This memo covers a search through 9 crystals of four elements for a Debye temperature of 232 K, with a tolerance of 10 K. I run SevenNet-l3i5 calculations in SevenNet 0.13.0 on one candidate at a time. I collected the mean nearest-neighbour distance of the candidates from earlier calculations in the following table.

| candidate | structure | mean nearest-neighbour distance (Å) |
|---|---|---|
| Ti2NbCo8W | Pmm2 | 2.467 |
| KLi2AsO4 | I-42m | 1.936 |
| Cs4NbAlBr12 | R-3m | 2.802 |
| Ti2NbCN2 | I4mm | 2.135 |
| NiRu5Si3Ge3 | Imm2 | 2.550 |
| Li4AlGa3O8 | P1 | 1.874 |
| Ta2WCN2 | P3m1 | 2.193 |
| Hf2CoNi3Si4 | C222 | 2.376 |
| LaAl2BiO6 | Fm-3m | 2.059 |

Earlier results for crystals of four elements show that those with a larger mean nearest-neighbour distance mostly have a lower Debye temperature. This relation guides the choice among the candidates.

The first candidate is Li4AlGa3O8, with a Debye temperature of 531 K. Above the target, so next comes Hf2CoNi3Si4, whose mean nearest-neighbour distance is larger at 2.376 Å. It gives 352 K. Linear estimate from the last two results: a mean nearest-neighbour distance of about 2.713 Å. Nearest remaining candidate: Cs4NbAlBr12, with 2.802 Å. Result: 88 K. A linear estimate from the last two results points to a mean nearest-neighbour distance near 2.570 Å. The closest remaining crystal is NiRu5Si3Ge3, at 2.550 Å, which gives 230 K. This crystal meets the criterion, so I stopped after four runs.